**Adjusting pressure to reach a target band gap for WSe2 (P6_3/mmc)**

Using HSE06 in PySCF, I search for the pressure that gives WSe2 (P6_3/mmc) a band gap of 0.994 eV, with a tolerance of 0.020 eV. For the structures, I used the result of a relaxation with PBE+D3(BJ) done before these runs. The available settings are 0, 1.5, 3 and 6 GPa. I cannot run the calculation at any other value.

My first run is at 3 GPa and gives 1.135 eV. This is too high. To learn which way to move, I run a second point at 0 GPa, which gives 1.315 eV.

The straight line through the last two results crosses the target at about 5.4 GPa. At the nearest setting, 6 GPa, I get 1.005 eV. The search is complete after three runs, as the result falls within the tolerance.